Our task is to find, among 10 crystals of space group P3m1 that contain selenium, a crystal whose degree of spin polarisation near the Fermi level equals 57.40 % within 2.00 %. Calculations with PBE in VASP are carried out for one candidate at a time.

The table below lists the mean nearest-neighbour distance of the candidates, as obtained in earlier calculations.

```
candidate    mean nearest-neighbour distance (Å)
MnZnTeSe                                  2.7616
CoCuSe2                                   2.3265
MnCuSe2                                   2.4249
MnNiTeSe                                  2.6245
Mn2Cd2Te3Se                               2.8919
MnCoTeSe                                  2.5988
MnCdTeSe                                  2.8369
FeCuSe2                                   2.3800
Mn2BeSeS2                                 2.2889
MnHgSe2                                   2.5875
```

Since earlier results for crystals of space group P3m1 that contain selenium show that a larger mean nearest-neighbour distance mostly accompanies a lower degree of spin polarisation near the Fermi level, we let the mean nearest-neighbour distance guide the choice.

1. For MnNiTeSe, the first candidate, the degree of spin polarisation near the Fermi level is found to be 37.81 %.
2. This is too low, so a crystal with a smaller mean nearest-neighbour distance is taken next: MnCuSe2, with a mean nearest-neighbour distance of 2.4249 Å. It gives 57.45 %.

This meets the requirement, and the search is complete after two runs.